Using PET-OMat-S in UPET 0.3.1, I calculate the volume per atom of 11 crystals of three elements one at a time until one reaches 16.1 Å³ within 0.2 Å³. For every candidate, the mean atomic mass is known in advance and given below.

```
candidate          mean atomic mass (u)
AlCu2Ru (Heusler)                    64
Re2MoO9 (Cmmm)                       51
In5BP6 (Cm)                          64
Ti2MnO4 (spinel)                     31
MnCrSi2 (Pmn2_1)                     41
CoNi3Pt4 (P4mm)                     127
Ni3Cu3Sb2 (Pmm2)                     76
Al2NiRh (P3m1)                       54
NiCu2Ag (Pmm2)                       73
HfPtSi (Pnma)                       134
LaMnO3 (Pnma)                        48
```

I choose the next candidate using a trend seen earlier for crystals of three elements: where the mean atomic mass is higher, the volume per atom is mostly larger as well. First I calculate MnCrSi2 and get 11.9 Å³. That is too low, so I take a crystal with a higher mean atomic mass next: Ni3Cu3Sb2, whose mean atomic mass is 76 u. It gives 13.7 Å³. A straight line through the last two results puts the target at a mean atomic mass of about 123 u. Of the candidates left, CoNi3Pt4 comes nearest, with 127 u, and it gives 13.4 Å³. The result for CoNi3Pt4 moved away from the target, against the rule of thumb, so the mean atomic mass is not all that counts. I continue the search. A crystal with a higher mean atomic mass was needed after this low value, and HfPtSi, at 134 u, was calculated, giving 16.2 Å³. The result lies within the tolerance, so this crystal is the one sought.